Among 10 films that contain tin, I looked for one with a band gap of 0.8 eV, within 0.1 eV, calculating one at a time with PBEsol in VASP 6.6.1.

From calculations done before, the mean nearest-neighbour distance of each candidate is as follows:

```
candidate,crystal structure,film,mean nearest-neighbour distance (Å)
BaAg2SnS4(010),I222,3.6 Å,2.4532
Ti3Sn2Sb2(001),C2/m,10.7 Å,2.7356
ZnIrRuSn(110),P4mm,6.6 Å,2.6102
SnSiO4(100),P-42_1m,6.7 Å,1.7905
CoCuSn2(11-20),P-3m1,4.0 Å,2.4918
GeSnO4(100),Cmmm,6.5 Å,1.8940
SrSnS3(010),Pnma,3.9 Å,2.4872
Sr2GaSnP2(100),–,"9 Å, Ga at the surface",2.5625
SnS(010),Pnma,10.0 Å,2.5449
Li2SnPb(110),Heusler,9.9 Å,2.9933
```

To choose, I relied on what earlier results show for films that contain tin: where the mean nearest-neighbour distance is larger, the band gap is mostly smaller.

The first candidate was Ti3Sn2Sb2(001), and its band gap came out as 0.0 eV. That is too low, so the next candidate needed a smaller mean nearest-neighbour distance: BaAg2SnS4(010), with 2.4532 Å. It gave 2.1 eV. Going by a straight line through the last two results, a mean nearest-neighbour distance of about 2.6280 Å should hit the target. That made ZnIrRuSn(110), with 2.6102 Å, the next choice, and it gave 0.0 eV. A straight line through the last two results puts the target at a mean nearest-neighbour distance of about 2.5504 Å. Of the candidates left, SnS(010) comes nearest (2.5449 Å), and it gave 0.8 eV. Since this is within the tolerance, this crystal is the answer, found after four runs.